**Matching a chosen volume per atom among crystals that contain platinum: a worked exercise**

Exercise: search 12 crystals that contain platinum for a volume per atom of 15.74 Å³. The tolerance is 0.40 Å³. We calculate one candidate at a time with MACE-MPA-0 in MACE 0.3.16. We already have the mean atomic mass for each crystal. It is shown in the table.

| candidate | mean atomic mass (u) |
|---|---|
| Co2NiPtSi8 (C2/m) | 49.7 |
| Ni3PtGe4 (P2_1/m) | 82.7 |
| PtBi2 (I4/mmm) | 204.3 |
| AuPdPtSn (F-43m) | 154.3 |
| CoNi2PtSi4 (Pm) | 60.5 |
| Li2PtSb (F-43m) | 82.7 |
| Fe2NiPt (P4mm) | 91.4 |
| PdPt3 (I4/mmm) | 172.9 |
| Fe6CoPt (P4/mmm) | 73.6 |
| NiPt3 (Cu3Au type) | 161.0 |
| InPtSn (Pmmn) | 142.9 |
| FeCoPt2 (Heusler) | 126.2 |

Earlier results for crystals that contain platinum show a trend. Those with a higher mean atomic mass mostly have a larger volume per atom. We use this to guide the choice.

A first calculation for Fe6CoPt yields a volume per atom of 12.44 Å³. The last result lies below the target. We pick FeCoPt2, since its mean atomic mass of 126.2 u is higher. Its result is 14.07 Å³. From the last two points, a straight line predicts a mean atomic mass of roughly 180.1 u. The nearest remaining crystal is PdPt3, with 172.9 u. It yields 15.55 Å³. The tolerance is met. We have found the crystal after three runs.